We search 8 crystals that contain bismuth for a formation energy of -1.92 eV/atom, allowing a tolerance of 0.09 eV/atom. Each candidate is treated individually with SevenNet 0.13.0 at the SevenNet-l3i5 level. The volume per atom of each candidate, known from earlier calculations, is listed below.

| candidate | volume per atom (Å³) |
|---|---|
| LaAl2BiO6 (P4/mmm) | 11.014 |
| PtBi (NiAs type) | 23.663 |
| BaBiO3 (C2/m) | 17.234 |
| SnPbBi2O6 (R-3) | 16.946 |
| AlBiO3 (R3) | 12.547 |
| AlIn3Bi2P2 (R3m) | 31.173 |
| AuBi8Sb (C222) | 32.197 |
| ScAlGaBiO6 (R3) | 11.185 |

Among crystals that contain bismuth, previous calculations indicate that a larger volume per atom generally accompanies a higher formation energy, and the selection is made accordingly.

We begin with LaAl2BiO6, for which the formation energy comes out as -2.66 eV/atom.

The result being too low, the search proceeds to SnPbBi2O6, whose volume per atom of 16.946 Å³ is larger. It returns -1.28 eV/atom.

Drawing a straight line through the last two points, the target corresponds to a volume per atom near 14.195 Å³. Of those left, AlBiO3 is closest at 12.547 Å³, and its result is -1.92 eV/atom.

This crystal is therefore the one sought, and the search ends after three runs.